**Search for a given formation energy among crystals of space group I4/mmm**

Which of 12 crystals of space group I4/mmm has a formation energy of −0.585 eV/atom, within a tolerance of 0.100 eV/atom? To answer this, the formation energy is computed for each candidate in turn with LDA in Quantum ESPRESSO.

Earlier calculations provide the mean nearest-neighbour distance of each candidate, as listed in the following table.

```
candidate      mean nearest-neighbour distance (Å)
La2Hf3Ag2O10                                2.0695
NbAl3                                       2.6807
V2Sn                                        2.5917
Li2GeN2                                     1.8176
Hf2TaC3                                     2.2310
Hf2Cd                                       3.0026
Ti2Ag                                       2.7754
Ba4Hf2TiPbO12                               2.1812
ScCu2                                       2.6017
Ti2Ta2P3N                                   2.2549
Sc2AlN3                                     2.0777
La2Ag2Ge3O10                                1.9567
```

Prior results for crystals of space group I4/mmm suggest that the formation energy is mostly higher where the mean nearest-neighbour distance is larger, and the search makes use of this relation. The first candidate is Hf2TaC3, and its formation energy comes out at −0.935 eV/atom. As the result is too low, Ti2Ta2P3N is chosen next, its mean nearest-neighbour distance of 2.2549 Å being larger. It produces −0.907 eV/atom. Since the value falls short of the target, the search turns to a crystal with a larger mean nearest-neighbour distance, namely V2Sn (2.5917 Å). The result is −0.121 eV/atom. Taken together with the guiding rule, the results place the mean nearest-neighbour distance of the desired crystal between 2.2549 Å and 2.5917 Å, in keeping with the target of −0.585 eV/atom. No candidate yet to be examined has a mean nearest-neighbour distance in this range, and the search therefore concluded without a result. Of the crystals computed, Ti2Ta2P3N came closest, with −0.907 eV/atom.